The target is an electron affinity of 5.6 eV, within 0.1 eV. The candidates are 14 films that contain sulfur. They are calculated one after the other with LDA in CP2K. All structures come from an earlier relaxation with PBE.

We start from earlier calculations of the band gap. The table gives it for every candidate.

```
candidate            crystal structure    film  band gap (eV)
ZnCdHgS3(11-20)                   P3m1   8.2 Å            1.3
La2SO6(001)                       C2/c  16.1 Å            4.0
Al2CS(11-20)                       R3m  10.4 Å            0.8
ZnHg4S5(11-20)                     R3m   6.2 Å            1.0
Cd3SeS2(11-20)                    P3m1   4.3 Å            2.0
Na2Bi2TeS3(010)                     Cm   8.3 Å            1.5
In2CS(11-20)                       R3m   3.8 Å            1.0
ZrSO(100)                       P4/nmm   9.0 Å            1.6
MgZnSeS(11-20)                    P3m1   6.0 Å            2.5
PbS(10-10)                      P6_3mc   3.6 Å            0.8
Zn2Hg2TeSe2S(11-20)                R3m   4.3 Å            1.7
Ga2SeS2(100)                      Imm2   3.7 Å            2.3
TiSnS4(110)                       Imma  10.2 Å            0.7
GaCuSeS(010)                        Cc  11.7 Å            0.9
```

Earlier results for films that contain sulfur show that a larger band gap mostly goes with a smaller electron affinity. This guides the choice among these candidates.

1. The first candidate is MgZnSeS(11-20). Its electron affinity comes out at 3.7 eV.
2. Since the result is too low, the next choice is Al2CS(11-20), with a smaller band gap of 0.8 eV. The calculation gives 4.0 eV.
3. Below target. We move to a smaller band gap and calculate TiSnS4(110), at 0.7 eV. This gives 5.6 eV.

Its result lies within the tolerance of the target value, 5.6 eV. This crystal is the one sought.